## Volume per atom of NiB (NiAs type) as a function of biaxial strain in the (0001) plane

The question is what biaxial strain in the (0001) plane brings the volume per atom of NiB (NiAs type) to 8.84 Å³, give or take 0.02 Å³. It is settled by PET-OMat-S calculations in UPET 0.3.1. The available settings are 0, +1, +2 and +3 %, and no others.

Starting at 0 %, the value comes out at 8.52 Å³. The value so far is too low. Since stretching a crystal usually gives it more volume, the next setting is +2 %, on the side this points to. It gives 8.72 Å³. The last two runs, joined by a straight line, point to about +3.2 %. The run is made at +3 %, the nearest setting, and gives 8.83 Å³. That is within the tolerance, so the search ends here.